For AlNi (CsCl type), we search for the pressure that gives a lattice parameter a of 2.8526 Å within 0.0020 Å, calculating each setting with r2SCAN in GPAW. Keep in mind that calculations are available only at 0, 2.5, 5 and 10 GPa, so the answer has to be one of these settings.

A first run at 0 GPa gives 2.8661 Å. So far the result is too high. Recall that pressure usually shortens the lattice parameters. Following that, we try 5 GPa next and obtain 2.8408 Å. Drawing a straight line through the last two results, we expect the target at about 2.7 GPa. The nearest setting we can use is 2.5 GPa, and it gives 2.8530 Å. The target is met within the tolerance, and the search is complete.